This experiment searches 14 crystals that contain mercury for a formation energy of -0.129 eV/atom, allowing 0.030 eV/atom either way. Each candidate is calculated separately with PBEsol+D3(BJ), using GPAW. The table below summarises the volume per atom for each candidate, taken from earlier calculations.

```
candidate,volume per atom (Å³)
Hg4TeSe3 (P-43m),29.366
BaSr2Hg3 (P-3m1),29.934
AlHgAsSe (R3m),24.753
MgHgS2 (R3m),23.336
CdHgS2 (P-4m2),24.392
ZnHgS2 (R3m),21.599
HgTe (P6_422),29.384
BaHg3 (Cu3Au type),27.661
HgPbS2 (R-3m),22.077
CdHgS2 (R3m),24.408
Hg2PI (P3m1),30.027
MgHgS2 (P-4m2),23.275
BeHgS2 (R3m),18.751
ZnHgS2 (P-4m2),21.567
```

A guide for the search comes from earlier results for crystals that contain mercury. Within this group, a larger volume per atom mostly goes with a higher formation energy. We start with HgPbS2. Its formation energy comes out as -0.422 eV/atom. The value is too low, so the search turns to a larger volume per atom: BaHg3, at 27.661 Å³, gives -0.385 eV/atom. The value is too low. We move to a larger volume per atom and take Hg2PI (30.027 Å³), which gives -0.123 eV/atom. The result matches the target of -0.129 eV/atom within the tolerance, and this crystal is the one sought. The search ends after three runs.